We search 10 films that contain aluminium for one with an ionisation energy of 6.070 eV, within 0.100 eV, and calculate the ionisation energy with PBE+D4 in VASP for one candidate at a time. We relax the crystal structures with PBE before these calculations.

Earlier calculations give the band gap for each candidate, as the table lists.

| candidate | crystal structure | film | band gap (eV) |
|---|---|---|---|
| AlAs(110) | zinc blende | 4.1 Å | 1.93 |
| LiAlS2(11-20) | R3m | 5.7 Å | 2.06 |
| Al2Ga2InSb5(11-20) | R3m | 8.9 Å | 0.75 |
| Al2CuAgO4(11-20) | P-6m2 | 7.3 Å | 1.02 |
| Al5As3P2(11-20) | R3m | 6.0 Å | 0.36 |
| AlBN2(010) | – | 10 Å, Al at the surface | 2.12 |
| KAlHF3(100) | – | 7 Å, H at the surface | 5.58 |
| KAlF4(100) | – | 7 Å, F at the surface | 6.37 |
| KAlBrF3(100) | – | 7 Å, Br at the surface | 4.44 |
| KAlClF3(100) | – | 7 Å, Cl at the surface | 5.13 |

Among films that contain aluminium, a larger band gap mostly goes with a higher ionisation energy, according to earlier results. The search uses this to pick candidates.

The search begins with Al2CuAgO4(11-20). Its ionisation energy is 4.636 eV. Too low. We therefore turn to LiAlS2(11-20), whose band gap is larger at 2.06 eV, and obtain 6.110 eV. With this result the crystal matches 6.070 eV, and the search stops after two runs.